We seek, among 17 crystals of four elements, a crystal whose band gap equals 2.172 eV to within 0.200 eV, calculating the band gap of each candidate in turn with the unnamed code using r2SCAN. For each of the candidates, the formation energy has already been calculated in earlier work, and these values are collected in the table below.

| candidate | structure | formation energy (eV/atom) |
|---|---|---|
| Zr2Hf2CN3 | Cmmm | -1.762 |
| LaHfNO2 | Imma | -3.061 |
| La2RuSbO6 | Fm-3m | -2.122 |
| CaMnPF | P4/nmm | -2.100 |
| TaNb3Ga4O16 | I-42m | -2.520 |
| Mg2Cd2HgTe5 | R3m | -0.686 |
| NaYSeS | Cm | -2.084 |
| AlIn2Sb2P | P3m1 | -0.286 |
| K4IBr2Cl | I4/mmm | -1.972 |
| Sr2ZrHfO6 | P4/mmm | -3.580 |
| Hf2TiNbN4 | I-4m2 | -1.703 |
| Na2Mg2SbP | Cm | -0.529 |
| GeBi2Te2S2 | Imm2 | -0.157 |
| KTi2BiO6 | P4/mmm | -2.618 |
| K2TaBiO6 | P4/mmm | -2.054 |
| Cs2InAgBr6 | Fm-3m | -1.486 |
| ScAl2InO6 | P-3m1 | -3.059 |

Since earlier results for crystals of four elements show that those with a higher formation energy mostly have a smaller band gap, the formation energy of each candidate offered a guide to where its band gap would lie.

1. Beginning with GeBi2Te2S2, one obtains a band gap of 0.000 eV.
2. The value lies below the target, which points to a candidate whose formation energy is lower. For Cs2InAgBr6, with -1.486 eV/atom, the result is 0.763 eV.
3. Too low a result leads next to TaNb3Ga4O16, whose formation energy of -2.520 eV/atom is lower, and the calculation gives 2.231 eV.

With a result of 2.231 eV, TaNb3Ga4O16 satisfies the target of 2.172 eV, and the search ends after three runs.